I want to know at what biaxial strain in the (110) plane the mean nearest-neighbour distance of Cs2YAgF6 (Fm-3m) comes to 2.4076 Å, within 0.0010 Å, and I determine this from PET-MAD-S 1.6 calculations run in UPET 0.3.1. Runs are available only at 0, +1.5, +3 and +4.5 %.

A first calculation at 0 % yields 2.4154 Å.

The first run was at the end of the setting range, and its value was too high. With only one direction left, I moved to +1.5 %, which gave 2.4081 Å. That meets the target within tolerance. I ended the search after two runs.